**Finding the biaxial strain in the (001) plane at which Si7Sn (Pm) reaches a target density**

For Si7Sn (Pm), which biaxial strain in the (001) plane brings the density to 3.016 g/cm³? We accept a result within 0.004 g/cm³. Calculations are done with PBEsol, using VASP. The available settings are -1, -0.5, 0, +0.5 and +1 %. No other values can be run.

The search begins at 0 %, where the value is 3.036 g/cm³.

We try +0.5 % next, because the value is too high and stretching a crystal usually lowers its density. The run gives 3.016 g/cm³. That is close enough to 3.016 g/cm³. We stop here.